The search covers 12 crystals of space group P4/nmm and looks for an effective hole mass of 0.84 mₑ within 0.08 mₑ. Each candidate is calculated in turn with PBEsol in VASP. The following band gaps come from earlier calculations on the candidates.

| candidate | band gap (eV) |
|---|---|
| BaLiTeF | 2.550 |
| NaLiTe | 2.293 |
| CeHfO4 | 1.928 |
| CsLaMoO5 | 3.063 |
| KNaSe | 2.002 |
| BaAuSF | 0.506 |
| CsRbMnHgF6 | 1.407 |
| SrAgSF | 1.220 |
| NaMgSb | 1.011 |
| LaCuSO | 1.573 |
| BaCdPF | 1.047 |
| SrAgSCl | 1.248 |

Within crystals of space group P4/nmm, candidates with a larger band gap have mostly shown a larger effective hole mass in earlier results, which directs the selection.

The search starts with BaAuSF, whose effective hole mass comes out as 0.62 mₑ. The result lies below the target, so the search moves to a larger band gap. NaMgSb, at 1.011 eV, gives 0.39 mₑ. The result for NaMgSb moved away from the target, against the rule of thumb, so band gap is not all that counts. The search continues. Next, with a larger band gap: CsRbMnHgF6 (1.407 eV), giving 0.65 mₑ. The linear estimate from the last two results is a band gap of about 1.696 eV. The closest candidate left is LaCuSO, at 1.573 eV, which gives 0.72 mₑ. A straight line through the last two results puts the target at a band gap of about 1.858 eV. Of the remaining candidates, CeHfO4 comes nearest (1.928 eV) and gives 0.89 mₑ. This crystal is the match, found after five runs.